The question addressed here is at which biaxial strain in the (0001) plane the mean nearest-neighbour distance of LiNbO2 (P6_3/mmc) comes to 2.1290 Å, allowing a deviation of 0.0010 Å. Calculations with WC, run in SIESTA, are used to answer it. Calculations in this data set can be run only at -0.5, 0, +0.5 and +1 %, and no intermediate settings are available.

At +0.5 %, the starting point, the calculation yields 2.1264 Å. The result up to here was too low. Given that stretching a crystal usually moves its atoms apart, the appropriate next setting was +1 %, and it gave 2.1323 Å. No available setting gives a result within the tolerance of the target. The two neighbouring settings +0.5 % and +1 % bracket 2.1290 Å, and the closer of them, +0.5 %, gives 2.1264 Å. A straight line between their results would reach the target at about +0.72 %.